The target is a minimum direct gap of 2.202 eV for SbI3 (R-3), within 0.004 eV, and the setting to be found is the biaxial strain in the (0001) plane. All runs use r2SCAN+D3(BJ) in VASP 6.6.1. Structural relaxation was done in advance with PBE+D3(BJ), and these calculations start from the relaxed structures. Runs are possible at 0, +1, +2 and +3 % and at no other setting.

At 0 %, the first calculation gives 2.238 eV.

The starting setting sat at the edge of what is available, and the value it produced is too high. That leaves only settings on one side. Running +1 % next gives 2.204 eV.

This meets the tolerance, and no further runs are needed.